This entry records the search for a crystal, among 16 films that contain antimony, with a surface energy of 0.346 J/m², within 0.030 J/m². The surface energy is calculated with PET-OMat-S in UPET 0.3.1, one candidate at a time. The following table lists the mean nearest-neighbour distance of the candidates, taken from previous calculations.

```
candidate          crystal structure    film  mean nearest-neighbour distance (Å)
HfFe2MoSb2(11-20)                R3m   8.4 Å                                 2.44
Ga4Sb2AsP(010)                    Cm  10.3 Å                                 2.48
Ga4InSb2As3(010)                Imm2   8.5 Å                                 2.55
CdSb4(001)                    P2_1/c   4.5 Å                                 2.83
GaInSbN(11-20)                  P3m1   5.8 Å                                 2.15
CuAuSb2(10-10)                 P-3m1  11.1 Å                                 2.68
Al5Sb4As(11-20)                  R3m   4.3 Å                                 2.58
InSb(110)                zinc blende   7.0 Å                                 2.87
MnNi2Sb(110)                 Heusler   8.4 Å                                 2.53
FeSb2(001)                      Pnnm   8.3 Å                                 2.51
Al4SbAsP2(010)                    Cm   8.1 Å                                 2.41
In2Au3Sb5(11-20)                 R3m   6.7 Å                                 2.75
Al2GaInSb4(010)                   Cm  11.0 Å                                 2.70
Al5SbAs2P2(010)                 Imm2   8.1 Å                                 2.43
InSbTe3(010)                      Cc   8.2 Å                                 2.80
InBiSbAs(11-20)                  R3m   4.1 Å                                 2.79
```

Among films that contain antimony, earlier results indicate that a larger mean nearest-neighbour distance mostly goes with a lower surface energy. The choice of candidates follows this trend.

1. The first candidate is In2Au3Sb5(11-20), whose surface energy comes out as 0.220 J/m².
2. Too low. The search turns to CuAuSb2(10-10), whose mean nearest-neighbour distance of 2.68 Å is smaller, and finds 0.341 J/m².

This lies within the tolerance around the target of 0.346 J/m², so this crystal is the one sought. The search required two runs.